We want the strain along [001] under uniaxial stress at which SiGe3O8 (C2/m) has a minimum direct gap of 4.33 eV. A deviation of up to 0.01 eV is acceptable. The calculations use HSE06@PBE in GPAW. Before these calculations, all structures had been relaxed with r2SCAN. The calculations are limited to the settings -1, 0, +1 and +2 %.

Start with a run at 0 %. This gives 4.29 eV. That is too low. A single point does not show the trend. A run at +2 % gives 4.25 eV. We moved away from the target. The next setting, −1 %, lies on the other side. There we get 4.33 eV. This is within the tolerance. The search ends here.

Here are all the runs in a single table. The rows follow the sequence of the work.

| strain (%) | minimum direct gap (eV) |
|---|---|
| 0 | 4.29 |
| 2 | 4.25 |
| −1 | 4.33 |